Mean nearest-neighbour distance of ZrTiTa2N4 (Pmm2) as a function of biaxial strain in the (001) plane

The runs below seek the biaxial strain in the (001) plane at which ZrTiTa2N4 (Pmm2) has a mean nearest-neighbour distance of 2.156 Å, within 0.002 Å. All of them were carried out with PBEsol in VASP 6.6.1. The settings available for runs are -2, -1, 0, +1 and +2 %, and each run uses exactly one of them.

A first calculation at −2 % returns 2.152 Å. The value so far was too low, and since stretching a crystal usually moves its atoms apart, the search moved to 0 %, which gave 2.172 Å. With the target enclosed by the runs at −2 % and 0 %, the search continues at −1 %, a setting between them, where the result is 2.162 Å. No available setting gives a result within the tolerance of the target. The two neighbouring settings −2 % and −1 % bracket 2.156 Å, and the closer of them, −2 %, gives 2.152 Å. A straight line between their results would reach the target at about −1.6 %.